### The volume per atom at which GaN (zinc blende) reaches a given pressure

The runs below search for the volume per atom that gives GaN (zinc blende) a pressure of -6 GPa, allowing 1 GPa either way. They were done with BLYP+D3(BJ) in VASP 6.6.1. Calculations exist at 11.215, 11.673, 11.902 and 12.131 Å³. Settings in between were not run.

The first run, at 11.215 Å³, gives 8 GPa. At this point the value is too high. The search continues on the side given by the fact that a smaller volume means a higher pressure, which leads to 11.902 Å³ and a result of -3 GPa.

A straight line through the last two runs reaches the target at about 12.09 Å³. The nearest available setting is 12.131 Å³, which gives -6 GPa. That lies close enough to the target of -6 GPa, so no further runs are needed.